At which share of Sb replaced by As does the volume per atom of AlGaIn2Sb4 (Cm) reach 25.5 Å³, within 0.3 Å³? Calculations with PBEsol in SIESTA 5.4.2 answer this. Calculations are available only at the following settings: 0, 25, 50, 75 and 100 %.

A first run at 0 % yields 32.0 Å³.

Since the first run already sat at one end of the range of settings and its value was too high, the remaining candidates all lie on one side of it. Of these, 50 % comes next, and it gives 28.8 Å³.

The direction was right, but the step was too small. A run further on, at 75 %, gives 27.3 Å³.

The change was in the right direction but not large enough. So we move further, to 100 %, which gives 25.7 Å³.

The search therefore ends after four runs, since the result is within the tolerance.